Setting the Poisson's ratio of InAlN2 (P3m1) by means of biaxial strain in the (10-10) plane

The target is a Poisson's ratio of 0.329 for InAlN2 (P3m1), with a tolerance of 0.003. The setting varied is the biaxial strain in the (10-10) plane. Each run uses PBEsol in Quantum ESPRESSO. Calculations are available only at -3.6, -2.4, -1.2 and 0 %.

A first calculation at 0 % yields 0.297. The first run used an extreme setting. Its value was too low. Only settings on one side remain. The next run uses -2.4 %. It gives 0.324. The change was in the right direction but too small. So the search moves on to -3.6 %. The value there is 0.337. No setting meets the tolerance. The target of 0.329 falls between the results for -3.6 % and -2.4 %. These two settings are neighbours. -2.4 % comes closest, at 0.324. Linear interpolation puts the target at about -2.9 %.